Exercise: at which share of Cr replaced by V does the lattice parameter b of CrClO (single layer) reach 3.78 Å, within 0.01 Å? We answer this with PBE calculations in the unnamed code. Consider only 0, 25, 50, 75 and 100 %, since runs at any other setting are not possible here.

Start with 25 %. The result is 3.85 Å. The value is above the target, and a single point gives no direction. We therefore try 75 %, which gives 3.81 Å. The value moved toward the target but did not reach it, so we continue to 100 %. The result is 3.78 Å. This meets the target of 3.78 Å within the tolerance. The search ends after three runs.